This section determines, by LDA calculations in the unnamed code, the uniaxial strain along z for which the shortest interatomic distance of HgS (zinc blende) is 2.530 Å, within 0.001 Å. Results may be obtained at 0, +0.5, +1, +1.5, +2, +2.5 and +3 %, but not at intermediate or other settings.

The first run, at +1 %, gives 2.525 Å. At this stage the result was too low. It is known that stretching a crystal usually moves its atoms apart. Accordingly, the search moved to +2 %, where the calculated value was 2.534 Å. Drawing a straight line through the two latest results gives about +1.56 % for the target. The run is made at +1.5 %, the nearest available setting, and yields 2.529 Å. As this is within the tolerance of the target value, no further runs were made. The search required three runs.